### Adjustment of pressure to reach the required lattice parameter a of HfCo2 (cubic Laves)

For HfCo2 (cubic Laves), the pressure was sought at which the lattice parameter a equalled 6.60 Å to within 0.01 Å. All runs used LDA in VASP. Runs were restricted to 0, 3, 6, 9 and 12 GPa.

A first calculation at 0 GPa returned 6.70 Å.

The last result was too high. The next setting, 3 GPa, was chosen on the side indicated by the fact that pressure usually shortens the lattice parameters. It gave 6.67 Å.

A linear estimate from the last two results put the target at about 10.0 GPa. The run was made at 9 GPa, the closest setting, and gave 6.62 Å.

By linear estimate from the two latest runs, the target lay near 11.4 GPa. The next run used 12 GPa and gave 6.60 Å.

This satisfied the target value, 6.60 Å, within the tolerance. The search was stopped after four runs.